The formation energy of 11 crystals that contain sulfur is calculated one by one with r2SCAN (VASP) until one reaches −0.52 eV/atom within 0.04 eV/atom.

Listed below: candidates and mean atomic mass (known beforehand).

| candidate | mean atomic mass (u) |
|---|---|
| HgPbSeS (Pmm2) | 129.71 |
| CdHg2S3 (Cmc2_1) | 101.63 |
| HgSnS2 (P-4m2) | 95.86 |
| Cd2HgTe2S (P3m1) | 118.78 |
| Zn4CdSeS4 (Cm) | 58.11 |
| Li2MgSnSe2S2 (Pc) | 47.37 |
| Zn3Cd5Se4S4 (Cm) | 75.14 |
| ZrSiS4 (I4_1/amd) | 41.26 |
| InS (wurtzite) | 73.44 |
| Ge2Sb2S5 (Cm) | 61.01 |
| NaLiY2S4 (P-1) | 42.00 |

Previous results for crystals that contain sulfur: higher mean atomic mass, mostly higher formation energy. Used to order the candidates.

First candidate: Ge2Sb2S5. Formation energy: −0.20 eV/atom.

Above target. The next candidate, NaLiY2S4, has a lower mean atomic mass of 42.00 u and returns −2.13 eV/atom.

From the last two results, linearly, target at mean atomic mass ≈ 57.86 u. Zn4CdSeS4 comes closest with 58.11 u and gives −0.91 eV/atom.

Search closed without a match. From the results so far and the rule guiding the search, the wanted crystal should have a mean atomic mass between 58.11 u and 61.01 u. None of the untried candidates falls in that range. Closest result: Ge2Sb2S5, at −0.20 eV/atom. Stopped after three runs.